We want to know at which pressure the density of YSb (rock salt) reaches 6.31 g/cm³, within 0.03 g/cm³. We answer this with PBEsol calculations in GPAW. Runs are available at 0, 2, 4 and 6 GPa and at no other settings.

The search opens with a run at 0 GPa, which gives 6.14 g/cm³. The value obtained so far is too low. Since pressure raises the density, the next run uses 4 GPa, which gives 6.49 g/cm³. A straight line through the last two runs reaches the target at about 1.9 GPa. The nearest available setting is 2 GPa, which gives 6.32 g/cm³. That is within the tolerance, and the search stops here, after three runs in total.

All runs discussed so far are collected in the following table, in the order they were carried out.

```
pressure (GPa)  density (g/cm³)
0                          6.14
4                          6.49
2                          6.32
```